Our aim is to tune the thickness of a film with (11-20) faces until the density of states near the Fermi level of Zr2S (CdI2 type) equals 1.15 states/eV per atom within 0.05 states/eV per atom, with every step computed using PBEsol in the unnamed code. The calculations, however, can only be carried out at 3.5, 7, 10.6 and 14.1 Å, and at no other settings.

At 14.1 Å, the initial run gives a value of 0.76 states/eV per atom. An extreme setting was used for the first run, and the value it produced is too low. This leaves settings on one side only, and the natural next step is 10.6 Å. That run gives 0.87 states/eV per atom.

That step was in the right direction but too small, and a run further along at 7 Å yields 1.15 states/eV per atom. Since this is within the tolerance, no further runs are needed, and the search ends after three runs.